The aim is to find the strain along [001] under uniaxial stress at which the volume per atom of MgSiN2 (I-42d) reaches 10.683 Å³, within 0.004 Å³. This is determined by calculations with PET-OMAD-S in UPET. Calculations can be carried out only at the following settings: -1.6, -0.8, 0, +0.8 and +1.6 %.

The search begins at 0 %, where the result is 10.641 Å³.

At this stage the result was too low. It is known that stretching a crystal usually gives it more volume. Accordingly, the search moved to +0.8 %, where the calculated value was 10.664 Å³.

A linear estimate from the last two runs places the target near +1.46 %. The closest available setting is +1.6 %, which gives 10.683 Å³.

This meets the target: at +1.6 % the value is 10.683 Å³, after three runs.